**Tuning the shear modulus of CsAlO2 (Fd-3m) by share of O replaced by S**

The question is at which share of O replaced by S the shear modulus of CsAlO2 (Fd-3m) reaches 19 GPa, within 1 GPa. We answer it with PBE calculations in VASP. Only the settings 25, 50, 75 and 100 % can be used here, so any value in between has to be judged from these runs.

We start at 25 %. This gives 35 GPa. Starting from an extreme setting, the first result was too high. Settings on that side are exhausted by definition, so we move inward to 50 %. The result there is 26 GPa.

A linear estimate from the last two runs puts the target near 69 %. We run at 75 %, the closest available setting, and get 19 GPa. This falls inside the tolerance, so no further runs are needed. In total the search took three runs.